# Selecting among crystals that contain cadmium by maximum zone-centre phonon frequency without LO shift

The question is which of 12 crystals that contain cadmium has a maximum zone-centre phonon frequency without LO shift of 265 cm⁻¹, within 10 cm⁻¹. The maximum zone-centre phonon frequency without LO shift is calculated with PET-MAD-S 1.6 in UPET 0.3.1, one candidate at a time. Earlier calculations give the mean nearest-neighbour distance of each candidate, listed in the table below.

| candidate | structure | mean nearest-neighbour distance (Å) |
|---|---|---|
| Cd2HgF6 | Immm | 2.34 |
| Cs2CdPbH6 | Fm-3m | 2.32 |
| ZnGa4CdSe8 | C2 | 2.42 |
| MgCdHgSe3 | P3m1 | 2.62 |
| Mg2ZnCdS4 | I-42m | 2.39 |
| ZnCdTe2 | R3m | 2.70 |
| Zn2Cd2TeSe2S | P3m1 | 2.51 |
| Hf3CdN4 | Pm-3m | 2.28 |
| ZrCdN2 | R-3m | 2.29 |
| ZnCdAsI | R3m | 2.53 |
| Zn2Cd2Te3Se | R3m | 2.63 |
| Cd3SbP | Pmm2 | 2.74 |

For crystals that contain cadmium, earlier results link a larger mean nearest-neighbour distance with a lower maximum zone-centre phonon frequency without LO shift in most cases, which indicates where to look next.

1. Cd2HgF6 comes first and gives 386 cm⁻¹.
2. This is too high, so a crystal with a larger mean nearest-neighbour distance is next: ZnGa4CdSe8, with 2.42 Å. It gives 263 cm⁻¹.

This crystal is the one sought, which ends the search after two runs.